Among 12 films that contain antimony, which one has a surface energy of 0.877 J/m², within 0.030 J/m²? We calculate the surface energy one candidate at a time with SevenNet-0+D3(BJ) in SevenNet. Here is the mean nearest-neighbour distance for each candidate, taken from earlier calculations:

| candidate | crystal structure | film | mean nearest-neighbour distance (Å) |
|---|---|---|---|
| B2SbAs(11-20) | P3m1 | 5.3 Å | 2.10 |
| Al2GaSb3(010) | Imm2 | 13.0 Å | 2.65 |
| GaIn4Sb3As2(010) | Cm | 8.9 Å | 2.65 |
| ScNiSb(110) | half-Heusler | 10.7 Å | 2.55 |
| Ga2In3Sb5(100) | C2 | 20.1 Å | 2.75 |
| AlGa3Sb2As2(11-20) | P3m1 | 4.2 Å | 2.50 |
| AlGa2Sb3(11-20) | P3m1 | 8.6 Å | 2.64 |
| AlIn2SbAs2(010) | Imm2 | 6.5 Å | 2.59 |
| GaAlSb2(11-20) | P3m1 | 6.5 Å | 2.65 |
| Al4GaSb2P3(11-20) | R3m | 6.1 Å | 2.42 |
| Ca4SbAsO(100) | I4mm | 11.4 Å | 2.58 |
| GaSb(110) | zinc blende | 8.6 Å | 2.63 |

We lean on earlier results for films that contain antimony here, which show that those with a larger mean nearest-neighbour distance mostly have a lower surface energy.

First up is ScNiSb(110), which gives 1.544 J/m². The result is too high, so a crystal with a larger mean nearest-neighbour distance comes next: Ga2In3Sb5(100), with a mean nearest-neighbour distance of 2.75 Å. It gives 0.613 J/m². We're below the target, so we pick AlIn2SbAs2(010), whose mean nearest-neighbour distance of 2.59 Å is smaller. That gives 0.630 J/m². Since that is too low, Ca4SbAsO(100), with a smaller mean nearest-neighbour distance of 2.58 Å, is next. Result: 0.895 J/m². With that result, close to 0.877 J/m², this crystal is the one the search was looking for.